Target: minimum direct gap of 2.167 eV for SnS2 (Fd-3m), within 0.010 eV. Setting to vary: shear strain between [001] and [110]. Calculations with HSE06 in VASP 6.6.1. Relaxation was done separately, with r2SCAN. The available settings are 0, +1.8, +3.6 and +5.4 %. Nothing in between can be run.

First run at 0 %: 2.225 eV. Too high at the first run, which sat at the edge of the settings. So we can only go one way. The next run uses +1.8 %. Result: 2.161 eV. This is within the tolerance of the target. The search ends.